Which of 12 single layers has an electron affinity of 4.34 eV, within 0.09 eV? We calculate the electron affinity for one candidate at a time with PBE0@PBE in GPAW. All structures used here had first been relaxed with PBEsol.

Before starting, we gather the band gaps of the candidates from earlier calculations, as shown in the table below.

```
candidate,band gap (eV)
PtSnS4,2.77
SnSO4,6.28
WMoSe4,2.77
GeBi2Te4,1.88
AlBP2,3.01
NaAlI4,3.41
GaN,4.34
ZrHfSe4,1.79
MoO2,2.39
PbS,2.73
Pb2TeSe,1.89
CdCl2,6.17
```

Earlier results for single layers show that those with a larger band gap mostly have a smaller electron affinity, and we use this to guide the choice.

Our first choice is GeBi2Te4. Its electron affinity is 3.73 eV.

That is too low, so next comes a crystal with a smaller band gap: ZrHfSe4, whose band gap is 1.79 eV. It gives 4.43 eV.

The value agrees with the target within the tolerance, and the search is complete after two runs.